## Searching crystals of space group I-42d that contain arsenic for a wanted mean nearest-neighbour distance

The goal is a mean nearest-neighbour distance of 2.452 Å, within 0.003 Å. There are 8 crystals of space group I-42d that contain arsenic to choose from, and each is calculated with WC in SIESTA only when needed.

For every candidate, the mean atomic mass is already available:

| candidate | mean atomic mass (u) |
|---|---|
| ZnSiAs2 | 61 |
| AlInAs2 | 73 |
| ZnGeAs2 | 72 |
| CdSiAs2 | 73 |
| MgSnAs2 | 73 |
| ZnSnAs2 | 83 |
| MgSiAs2 | 51 |
| MgGeAs2 | 62 |

Earlier results for crystals of space group I-42d that contain arsenic show that those with a higher mean atomic mass mostly have a larger mean nearest-neighbour distance, and this guides the choice.

The search begins with MgSiAs2, whose mean nearest-neighbour distance is 2.440 Å. That is too low, so the next candidate should have a higher mean atomic mass: ZnSiAs2, with 61 u. It gives 2.395 Å. Contrary to the rule of thumb, the result for ZnSiAs2 lies further from the target, which shows that mean atomic mass is not all that matters. We carry on. With the value below the target, ZnGeAs2 is chosen for its higher mean atomic mass of 72 u. It yields 2.451 Å. The search among the candidates therefore ends with this crystal, whose result lies within the tolerance.